# Adjusting share of Mg replaced by Ca to reach a chosen shear modulus in MgHgO2 (R-3m)

Question: at which share of Mg replaced by Ca does the shear modulus of MgHgO2 (R-3m) reach 24 GPa, within 1 GPa? Calculations with revPBE0 in the unnamed code are used to find out. We can set up runs at 0, 33.3, 66.7 and 100 % and at no other setting.

Starting at 100 %, the calculation gives 21 GPa. First run used the outermost setting, and the value was too low. That leaves settings on one side only. Next: 66.7 %, which gives 24 GPa. Result accepted: 66.7 % gives 24 GPa, close enough to 24 GPa, after two runs.